Dependence of the lattice parameter a of Mg5PbSe3S3 (Cm) on pressure

At what pressure does the lattice parameter a of Mg5PbSe3S3 (Cm) reach 14.6356 Å within 0.0700 Å? Runs with MS2 in VASP settle this. Calculations are available only at 0, 2, 4 and 8 GPa, so the answer must be chosen from these settings.

The search begins at 0 GPa with a value of 15.0509 Å.

The value so far is too high. Since pressure usually shortens the lattice parameters, the next run uses 4 GPa, which gives 14.6675 Å. The result is within the tolerance, which ends the search after two runs.